Which of the 9 crystals of space group P4/mmm has a maximum zone-centre phonon frequency without LO shift of 711.8 cm⁻¹, to within 20.0 cm⁻¹? The maximum zone-centre phonon frequency without LO shift is calculated for one candidate at a time with SevenNet-0 in SevenNet.

For all candidates, the mean atomic mass is available in advance:

```
candidate  mean atomic mass (u)
ZrNbN2                    53.04
ZrTaPb2O6                 78.26
TaCo6W                    89.80
ScFe2CuS4                 43.55
Mn6PtRuN2                 65.38
LaLuSc2O6                 49.98
LiTi2GaO6                 26.84
SrCaTa2O6                 58.56
AlNi6Ru                   60.03
```

The choice of candidate is guided by earlier results for crystals of space group P4/mmm: in these, the mean atomic mass and maximum zone-centre phonon frequency without LO shift mostly move in opposite directions, so a higher mean atomic mass points to a lower maximum zone-centre phonon frequency without LO shift.

The calculation for TaCo6W, the first candidate, yields a maximum zone-centre phonon frequency without LO shift of 229.7 cm⁻¹. Too low. The next choice is LaLuSc2O6, whose mean atomic mass of 49.98 u is lower, and it yields 780.8 cm⁻¹. From the last two results, a linear estimate places the target at about 54.97 u in mean atomic mass. Among those left, ZrNbN2 is nearest, with 53.04 u, and returns 366.9 cm⁻¹. The search ends here without a match. On the basis of the results so far and the rule guiding the search, the wanted crystal should have a mean atomic mass between 49.98 u and 53.04 u, but none of the candidates not yet calculated falls in that range. The closest result was that of LaLuSc2O6, at 780.8 cm⁻¹.